For TiW3 (C2/m), I need the strain along [010] under uniaxial stress that brings the mean nearest-neighbour distance to 2.707 Å, within 0.001 Å. The runs use EAM in LAMMPS 22 Jul 2025. Runs are possible at -2, -1, 0, +1 and +2 % only.

I begin with 0 % and get 2.714 Å. Too high. One run does not show which way to go, so I try -2 %. It gives 2.726 Å.

The last two points, joined by a straight line, put the target near +1.2 %. Closest available: +1 %. It gives 2.707 Å. That meets the target of 2.707 Å, and I end the search.